Using Stillinger-Weber in LAMMPS 22 Jul 2025, we look for the biaxial strain in the (0001) plane at which Zn6Te2SeS3 (P3m1) has a mean nearest-neighbour distance of 2.4207 Å, give or take 0.0006 Å. The workflow supports runs at -1.6, -0.8, 0, +0.8 and +1.6 % and at no other settings.

We start at 0 %, which gives 2.4235 Å.

So far the result is too high. We know that stretching a crystal usually moves its atoms apart, and that points the search toward -1.6 %. The run with -1.6 % gave 2.4175 Å.

Drawing a straight line through the last two results puts the target at about -0.75 %. We run at -0.8 %, the closest setting available, and get 2.4205 Å.

That falls within the tolerance, which finishes the search after three runs.